A survey of gold-doped crystals in pursuit of a target change in volume per atom

Which of 8 gold-doped crystals has a change in volume per atom of 1.02 %, within 0.06 %? The change in volume per atom is calculated with r2SCAN+rVV10 in VASP, one candidate at a time. Each candidate's distance to the site's neighbours is known from earlier work of this kind and is shown in the following table.

```
candidate,crystal structure,defect,mean distance to neighbours (Å)
MgNi,CsCl type,"Au-doped, cell of 32 atoms",2.68
Ge2Sb2Te5,P-3m1,"Au-doped, cell of 36 atoms",2.66
ZrSe2,CdI2 type,"Au-doped, cell of 27 atoms",2.67
Ti2Al2RhRu3,P4/mmm,"Au-doped, cell of 32 atoms",2.87
PdSe,NiAs type,"Au-doped, cell of 36 atoms",2.75
HfS2,CdI2 type,"Au-doped, cell of 27 atoms",2.53
PtTe,R-3m,"Au-doped, cell of 28 atoms",2.73
GeSb2Te3S,R3m,"Au-doped, cell of 28 atoms",2.63
```

For gold-doped crystals, earlier work suggests a general tendency: where the distance to the site's neighbours is larger, the change in volume per atom is mostly larger as well. The search makes use of this.

For Au-doped PtTe, the first crystal examined, the result is 0.53 %.

Too low, then. Moving to a larger distance to the site's neighbours leads to Au-doped PdSe (2.75 Å), for which the calculation returns 0.83 %.

The last result lies below the target, which points to a crystal with a larger distance to the site's neighbours. Au-doped Ti2Al2RhRu3, at 2.87 Å, produces 1.01 %.

With this value close to 1.02 %, the search has found its crystal after three runs.